The biaxial strain in the (11-20) plane is varied until the volume per atom of Zn2In2CdO6 (R3m) comes to 13.67 Å³, within 0.02 Å³. The runs use PBEsol in VASP. Runs can only be done at -1.6, -0.8, 0, +0.8 and +1.6 %.

At -1.6 %, the first value is 13.30 Å³. So far the result is too low. It is known that stretching a crystal usually gives it more volume. This points to -0.8 % as the next setting, which gives 13.39 Å³. By a linear estimate from the last two runs, the target lies at about +1.69 %. The next run uses the nearest setting, +1.6 %, and gives 13.67 Å³. That meets the target within the tolerance, so the search finishes with three runs.